Adjusting strain along [100] under uniaxial stress to set the minimum direct gap of B8PN7 (Cm)

The question is at which strain along [100] under uniaxial stress the minimum direct gap of B8PN7 (Cm) equals 0.858 eV, to within 0.010 eV. It is answered by RPBE calculations carried out in SIESTA 5.4.2. Structural relaxation was performed separately, with PBE. Runs are available only at the following settings: -1.6, -0.8, 0, +0.8 and +1.6 %.

Run 1, at 0 %: 0.960 eV. Since the value exceeds the target and a single point gives no slope, a run at -0.8 % follows. Result: 1.021 eV. A straight line through the last two runs reaches the target at about +1.34 %. The nearest available setting is +1.6 %, which gives 0.822 eV. Assuming a linear dependence between the last two runs gives +1.17 %. The closest setting available, +0.8 %, yields 0.893 eV. Result of the search: no suitable setting. The target value 0.858 eV lies between the results for the neighbouring settings +0.8 % and +1.6 %. Of these, +0.8 % is closer, at 0.893 eV. Interpolating linearly between them places the target near +1.19 %.